For Ge2TeS (Cm), we want to find the pressure at which the lattice parameter c comes to 13.0911 Å, within 0.0300 Å. We answer this with calculations using r2SCAN in VASP. To answer this, we work with a short list of settings: 0, 2, 4, 6 and 8 GPa. No other settings can be used for the runs.

We begin at 0 GPa. This first run gives 13.3125 Å.

Let us use what we know from physics. The current value is too high, and pressure usually shortens the lattice parameters. That points us toward 2 GPa, and the calculation gives 13.0907 Å. That result lies within the tolerance, and we can stop here. The search took two runs.